At which share of Cd replaced by Hg does the lattice parameter a of CdS (wurtzite) come to 4.144 Å, within 0.002 Å? Calculations with PBEsol in Quantum ESPRESSO answer the question. The data set contains runs at 0, 33.3, 50, 83.3 and 100 % only.

At 0 %, the first calculation yields 4.131 Å.

The search opens at the extreme setting, and the result falls short of the target. Settings on one side are all that is left, and the next run, at 50 %, yields 4.145 Å.

The result is close enough to the target, and no further run is needed.